**Workflow record: electron affinity of NbIBrO (single layer) controlled by biaxial strain in its plane**

At which biaxial strain in its plane would the electron affinity of NbIBrO (single layer) come to 3.680 eV, within 0.020 eV? This was determined by HSE06@PBE calculations in GPAW. The geometries had been relaxed with a different method, PBE, prior to these calculations. The workflow allowed runs at -1.5, 0, +1.5 and +3 % and at no other settings.

At 0 %, the first run gave 3.799 eV. Being too high, the first result alone did not indicate which way to move. A second run at +1.5 % gave 3.679 eV.

With the result within the tolerance around the target of 3.680 eV, the search was complete after two runs. The runs, interpolated, gave about +1.49 % as the setting for exactly 3.680 eV.